This search varies the pressure for BaF2 (fluorite). The target minimum optical phonon frequency is 238 cm⁻¹, within 4 cm⁻¹. Each run is a calculation with PBEsol in Quantum ESPRESSO 7.5. The choice of setting is limited to 0, 4, 8 and 12 GPa.

The first run, at 0 GPa, gives 183 cm⁻¹. Run 1 was at an end of the available range. The value was too low. The search continues on the one remaining side. Setting 4 GPa gives 213 cm⁻¹.

A straight line through the last two runs reaches the target at about 7.3 GPa. The nearest available setting is 8 GPa. It gives 237 cm⁻¹. This is close enough. The search stops.